# Finding the biaxial strain in the (0001) plane that gives Ge3N4 (P6_3/m) a target band gap

We want to find the biaxial strain in the (0001) plane at which Ge3N4 (P6_3/m) has a band gap of 1.67 eV, to within 0.02 eV, using PBE in VASP. These calculations start from structures that had already been relaxed with PBEsol. The settings open to us are 0, +0.5, +1 and +1.5 %, and no runs are possible in between.

Starting from 0 %, the result is 2.00 eV. The first run used the setting at the very end of the range, and its result came out too high. That leaves only the settings on one side of it, so the next run used +1 %, which gave 1.78 eV.

Drawing a straight line through the last two results puts the target near +1.50 %, so we run at +1.5 %, the closest setting available, and get 1.66 eV. That is close enough to the target of 1.67 eV, and no further runs are needed.